### A wanted transverse speed of sound within a set of crystals of space group Pm

Which of these 12 crystals of space group Pm has a transverse speed of sound of 2.0 km/s, within 0.2 km/s? We calculate the transverse speed of sound with PBE in the unnamed plane-wave code, one candidate at a time. Earlier calculations provide the mean nearest-neighbour distance for all candidates, listed here.

| candidate | mean nearest-neighbour distance (Å) |
|---|---|
| Al3In3SbAs2P3 | 2.502 |
| Be2Al3GaO8 | 1.722 |
| Si7SnC8 | 1.904 |
| Ga3AlN4 | 1.935 |
| Zr2AsP3S12 | 2.125 |
| Ga4Sb2AsP | 2.496 |
| Si5GeN8 | 1.750 |
| AlIn3N4 | 2.039 |
| Zr2As3PS12 | 2.186 |
| Si4GeSnN8 | 1.772 |
| KNaH2S2 | 1.861 |
| AlGa2As2P | 2.427 |

We can use what is known about crystals of space group Pm. In earlier results, those with a larger mean nearest-neighbour distance mostly had a lower transverse speed of sound, and we choose the next candidate accordingly.

We start with Be2Al3GaO8. Its transverse speed of sound is 4.4 km/s.

Too high. We therefore choose Zr2AsP3S12, with a larger mean nearest-neighbour distance of 2.125 Å, and obtain 2.0 km/s.

That is within the tolerance, so this crystal is the one we wanted.